Which of 11 crystals that contain silicon has a formation energy of −0.649 eV/atom, within 0.040 eV/atom? I calculate the formation energy candidate by candidate with PBE in VASP.

The table below lists the volume per atom of each candidate, taken from earlier calculations.

| candidate | structure | volume per atom (Å³) |
|---|---|---|
| HoNi9Si4 | I4/mcm | 12.2 |
| Hf4Ni4Si7 | I4/mmm | 14.1 |
| Co6MoSi6 | P6/mmm | 11.6 |
| Si3GeSn4 | Pm | 28.4 |
| SiO2 | rutile | 8.0 |
| Ni2Pt2RuSi4 | P3m1 | 14.9 |
| Si14SnPb | P-42m | 22.4 |
| VCo2Ni2Si3 | Pm | 11.7 |
| NiIrSi2 | Pmn2_1 | 13.5 |
| NiIrSi | half-Heusler | 14.2 |
| Si2Ge2PbC | Cm | 20.0 |

Earlier results for crystals that contain silicon show that those with a larger volume per atom mostly have a higher formation energy. I use this to guide the choice of the next candidate. Run 1: Si2Ge2PbC, with a formation energy of 0.327 eV/atom. The last value is too high. I continue with NiIrSi2, whose volume per atom of 13.5 Å³ is smaller, and get −0.625 eV/atom. This crystal is the one I was looking for, so the search ends here.